Out of 13 crystals of space group F-43m, we want the one with a volume per atom of 32.2 Å³, give or take 1.0 Å³. Each candidate gets its own PBE run in VASP 6.6.1.

What we know going in is the mean atomic mass of every candidate:

| candidate | mean atomic mass (u) |
|---|---|
| ZrRu4Si | 87.26 |
| BiCl4F | 61.63 |
| PtSiGe4 | 85.61 |
| Cd3Cl2 | 81.63 |
| LiTa4O | 124.46 |
| MgNb2O4 | 39.16 |
| LaCuIr4 | 161.89 |
| SnH7 | 15.72 |
| RhH6 | 15.57 |
| MgSi4N | 25.11 |
| Zr2NbTe4 | 112.25 |
| Si15Ge | 30.87 |
| ZnBe4Te | 38.17 |

Earlier results for crystals of space group F-43m show a pattern. Those with a higher mean atomic mass mostly have a larger volume per atom. We use that to pick the next candidate.

1. The first run is Zr2NbTe4, and it gives 39.0 Å³.
2. Above target. Next is Cd3Cl2, whose mean atomic mass is lower, at 81.63 u. We get 32.3 Å³.

That is within the tolerance of the target. So we have found it, after two runs.